Which of 10 crystals that contain zinc has a density of 5.024 g/cm³, within 0.070 g/cm³? We calculate the density one candidate at a time with PBE+D3(BJ) in the unnamed code. Each candidate's mean atomic mass is known beforehand and given below.

| candidate | structure | mean atomic mass (u) |
|---|---|---|
| Zn2BiBr | R3m | 104.9 |
| ZnHgI4 | P-4m2 | 128.9 |
| ZnO | P4_2/mnm | 40.7 |
| Zn3CdSe4 | I-42m | 78.1 |
| ZnO | P4/nmm | 40.7 |
| Zn6P3Br2Cl | P31m | 56.7 |
| MgZnH4O4 | C2/m | 15.8 |
| ZnSiN2 | R3m | 30.4 |
| ZnCd3Se4 | I-42m | 89.8 |
| ZnSe | P4/nmm | 72.2 |

Earlier results for crystals that contain zinc show that those with a higher mean atomic mass mostly have a higher density. This guides the choice of candidates. A first run on ZnCd3Se4 yields 6.363 g/cm³. The value lies above the target. Next is ZnO (P4/nmm), whose mean atomic mass of 40.7 u is lower, and it gives 5.013 g/cm³. Here the search ends, since this is the crystal that was looked for.